**The Fermi velocity of HgS (rock salt) as a function of pressure**

At what pressure is the Fermi velocity of HgS (rock salt) equal to 5.355 ×10⁵ m/s, within 0.030 ×10⁵ m/s? We settle this with PBE calculations in VASP 6.6.1. Only the settings 0, 2, 4, 6 and 8 GPa can actually be computed here.

At 6 GPa, the first result is 5.666 ×10⁵ m/s. That is too high, and one run cannot tell us which way to go, so we try 2 GPa next. It gives 5.348 ×10⁵ m/s. This lands close enough to 5.355 ×10⁵ m/s, and we stop. An interpolation between the runs puts the exact 5.355 ×10⁵ m/s at about 2.09 GPa.